**Which of the crystals of space group Imm2 has the wanted mean nearest-neighbour distance**

Among 11 crystals of space group Imm2, which one has a mean nearest-neighbour distance of 2.769 Å (within 0.030 Å)? We compute candidates singly with PBE in GPAW 26.7.0. The candidates and their known mean atomic masses:

```
candidate,mean atomic mass (u)
AlWMo,102.3
ZnCd4Te5,115.3
NbW3C4,86.6
BeCd2Se2S,70.6
ZrHf2CN2,81.4
ScAl2InO6,31.0
BaSrZr2O6,50.3
AlGa2SbAs2,73.0
TaNbSbAs,117.6
SnPb4Te3SeS,144.1
ZrTiPb2O6,64.9
```

Earlier results on crystals of space group Imm2 guide the search. In that group, crystals whose mean atomic mass is higher mostly have a larger mean nearest-neighbour distance. First we compute SnPb4Te3SeS and find a mean nearest-neighbour distance of 3.088 Å. Too high, so we turn to a lower mean atomic mass and pick ZnCd4Te5 (115.3 u). The result is 2.782 Å. The result satisfies the target 2.769 Å, so the search ends here. It takes two runs.